The aim is to find the biaxial strain in the (100) plane at which the mean nearest-neighbour distance of Zr2TeN (Pmm2) reaches 2.499 Å, within 0.001 Å. This is determined with PET-OMAD-S calculations in UPET 0.3.1. Runs are available at -3, -1.5, 0, +1.5 and +3 % and at no intermediate or further settings.

The first calculation is done at 0 % and gives 2.506 Å.

The result so far is too high. Since stretching a crystal usually moves its atoms apart, the next run used -3 %, which gave 2.490 Å.

Drawing a straight line through the last two points puts the target near -1.3 %. The run at -1.5 %, the nearest available setting, gives 2.499 Å.

Since this is close enough to 2.499 Å, the search is complete.

The table below lists all runs described above in the order in which they were carried out.

```
strain (%)	mean nearest-neighbour distance (Å)
0	2.506
-3	2.490
-1.5	2.499
```